I searched 15 films that contain arsenic for an ionisation energy of 4.680 eV within 0.030 eV. The ionisation energy of each candidate was computed individually with PBE in CP2K. The structures used here had previously been relaxed with r2SCAN. The band gap of each candidate is known from earlier calculations and is listed in the following table.

| candidate | crystal structure | film | band gap (eV) |
|---|---|---|---|
| AlIn2SbAs2(11-20) | P3m1 | 8.6 Å | 0.99 |
| SrAgAs(11-20) | P6_3/mmc | 8.9 Å | 0.23 |
| Al2BAsP2(100) | Imm2 | 9.2 Å | 0.91 |
| AlGa2As3(100) | Imm2 | 8.0 Å | 1.09 |
| Ga4SbAsP2(11-20) | R3m | 10.2 Å | 0.67 |
| Al7As5P2(110) | – | 14 Å, P at the surface | 0.87 |
| Al3Ga3Sb2As4(010) | Cm | 18.8 Å | 0.60 |
| Al3AsPN(11-20) | P3m1 | 5.5 Å | 0.67 |
| Al3SbAs2(11-20) | P3m1 | 4.1 Å | 1.86 |
| In2AsP(11-20) | R3m | 6.3 Å | 0.61 |
| Al7Sb2As5(110) | – | 14 Å, Sb at the surface | 0.39 |
| Ga2InAs3(010) | Cmc2_1 | 3.5 Å | 1.67 |
| GaAlAs2(010) | Cm | 10.0 Å | 1.43 |
| AlAs(110) | – | 14 Å, As at the surface | 0.90 |
| LiMgAs(110) | half-Heusler | 11.0 Å | 1.42 |

The choice was guided by earlier results for films that contain arsenic, in which a larger band gap mostly came with a higher ionisation energy.

I began with AlIn2SbAs2(11-20), which gave 4.848 eV.

This is too high, so I turned to a crystal with a smaller band gap: Al7As5P2(110), whose band gap is 0.87 eV. It gave 5.435 eV.

Contrary to the rule, Al7As5P2(110) took the value further from the target, which shows that the band gap alone does not decide. To bring the value down, I chose SrAgAs(11-20), whose band gap is smaller at 0.23 eV. Its result was 3.659 eV.

From the last two results, a linear estimate pointed to a band gap of about 0.60 eV. Among the remaining candidates, Al3Ga3Sb2As4(010) was closest, with 0.60 eV, and its result was 4.674 eV.

That places the crystal within the tolerance, and the search among the candidates ended there.